I want to find the biaxial strain in the (0001) plane at which TiSi2C3 (P3m1) has a volume per atom of 10.861 Å³, within 0.030 Å³. For this I use LDA in CP2K 2026.2. Keep in mind that the only settings I am able to compute are -1.5, -0.75, 0, +0.75 and +1.5 %.

Starting at +0.75 %, I find 11.000 Å³. The value so far is too high. Since stretching a crystal usually gives it more volume, I move to -0.75 %, which gives 10.743 Å³.

Drawing a straight line through the last two results, I expect the target near -0.06 %. I take the closest available setting, 0 %, and get 10.871 Å³. That is within the tolerance, so I stop here.